# Which of the crystals that contain lanthanum has the minimum direct gap we want?

In this exercise I search 10 crystals that contain lanthanum for a minimum direct gap of 2.506 eV, within 0.090 eV, calculating one candidate at a time with HSE03 in the unnamed plane-wave code. All calculations start from structures relaxed with another method, PBE. The mean atomic mass is known for all candidates. The table below shows it.

| candidate | structure | mean atomic mass (u) |
|---|---|---|
| BaLiLaTeO6 | F-43m | 50.7 |
| LaTi2CuO6 | P4/mmm | 39.4 |
| LaTi2AgO6 | P4/mmm | 43.9 |
| LiLaTi2O6 | P4/mmm | 33.8 |
| LaSc2AlO6 | R3 | 35.2 |
| LaAgO2 | I4_1/amd | 69.7 |
| NaSr2LaTi4O12 | P-42m | 36.0 |
| LaTi2AuO6 | P4/mmm | 52.8 |
| NaLaTi2O6 | P4/mmm | 35.4 |
| La4S3N2 | Pnnm | 75.5 |

For crystals that contain lanthanum, a higher mean atomic mass has mostly gone with a smaller minimum direct gap in earlier results, and this guides my choice. I begin the search with LaSc2AlO6 and obtain 5.666 eV. Since the value is too high, I move to La4S3N2, whose mean atomic mass is higher at 75.5 u. The result is 2.329 eV. A straight line through the last two results puts the target at a mean atomic mass of about 73.4 u. Of the candidates left, LaAgO2 comes nearest (69.7 u), and it gives 2.456 eV. With this result I have found the crystal I was looking for.